# Biaxial strain in the (10-10) plane and the volume per atom of ScGa2InO6 (P-3m1)

The aim of this series of runs is to find the biaxial strain in the (10-10) plane at which the volume per atom of ScGa2InO6 (P-3m1) reaches 11.18 Å³, within 0.02 Å³. Each run is a PBEsol calculation in VASP. Runs can be carried out at -3, -2, -1 and 0 % and at no other settings.

The first run, at 0 %, gives 11.28 Å³. The value so far was too high, and since stretching a crystal usually gives it more volume, the search moved to -1 %, which gave 11.17 Å³. This meets the target of 11.18 Å³ within the tolerance, and the search stopped after two runs in total. The interpolated setting for exactly 11.18 Å³ lies at about -0.91 %.